At what strain along [001] under uniaxial stress is the volume per atom of KMgScN2 (P-4m2) equal to 19.30 Å³, within 0.02 Å³? We settle this with PBEsol calculations in VASP. Keep in mind that the runs are limited to 0, +0.8, +1.6 and +2.4 %.

The first run, at 0 %, gives 18.89 Å³. So far the result is too low. We know that stretching a crystal usually gives it more volume. That points us to +0.8 %, and this run gives 19.03 Å³. A linear estimate from the last two points puts the target near +2.34 %, so we run at +2.4 %, the closest setting, and get 19.31 Å³. This is within the tolerance, and no further runs are needed.

The table below lists all the runs described above, in the order they were made.

| strain (%) | volume per atom (Å³) |
|---|---|
| 0 | 18.89 |
| 0.8 | 19.03 |
| 2.4 | 19.31 |